Among 9 crystals of three elements, the one with a band gap of 1.168 eV, within 0.100 eV, is sought. The band gap is calculated for one candidate at a time with HSE06@PBE in GPAW 26.7.0. Prior to these calculations, all structures had been relaxed with PBE+D3(BJ).

The mean atomic mass of each candidate is already known and is listed in the following table.

```
candidate  structure  mean atomic mass (u)
HfSnO4         P-3m1                 60.20
Zr2Se3S         P3m1                 75.24
MgSn3O4           Cm                 55.55
Al3Ga5Te8       P3m1                 90.65
ZrBrN           Pmmn                 61.71
Zn2AsBr           P2                 71.40
GeSnS4        I4_1/a                 53.26
MoTeSe         P-3m1                100.84
SiCO4           Cmmm                 17.35
```

For crystals of three elements, a higher mean atomic mass has been found in earlier results to go mostly with a smaller band gap, and the selection was guided accordingly.

The search is started with GeSnS4, which gives 1.977 eV. A crystal with a higher mean atomic mass is required because the result lies above the target. Zn2AsBr, with a mean atomic mass of 71.40 u, is calculated next and gives 1.186 eV. This is within the tolerance of the target, 1.168 eV, and this crystal is therefore identified as the one sought. The search ended after two runs.